Among 10 crystals that contain molybdenum, I looked for one with an elastic constant C44 of 101.6 GPa to within 4.0 GPa, running HSE06 in the unnamed code on one candidate after the other. The table lists the formation energy for each candidate, as obtained in earlier calculations.

<table>
<tr><th>candidate</th><th>structure</th><th>formation energy (eV/atom)</th></tr>
<tr><td>Al2W3Mo3</td><td>R32</td><td>-0.1527</td></tr>
<tr><td>TiMo3N4</td><td>P-3m1</td><td>-0.6941</td></tr>
<tr><td>VMo2N3</td><td>R32</td><td>-0.6325</td></tr>
<tr><td>Pt4Mo</td><td>I4/m</td><td>-0.3100</td></tr>
<tr><td>HfMoSi2C4</td><td>P3m1</td><td>0.1056</td></tr>
<tr><td>TaMo2N3</td><td>R32</td><td>-0.6013</td></tr>
<tr><td>HfMoSi</td><td>P-62m</td><td>-0.6680</td></tr>
<tr><td>TaW2Mo</td><td>Heusler</td><td>-0.0698</td></tr>
<tr><td>NbMoSi</td><td>P-62m</td><td>-0.6455</td></tr>
<tr><td>NbRuMo2</td><td>F-43m</td><td>-0.0704</td></tr>
</table>

In earlier results for crystals that contain molybdenum, the formation energy and the elastic constant C44 mostly move in opposite directions. A higher formation energy therefore points to a lower elastic constant C44, and that guides the choice.

For TiMo3N4, the first candidate, the result is 244.0 GPa. Too high. The next candidate is TaW2Mo, whose formation energy is higher at -0.0698 eV/atom, and it gives 104.0 GPa. That is within the tolerance, so this crystal is the one being looked for.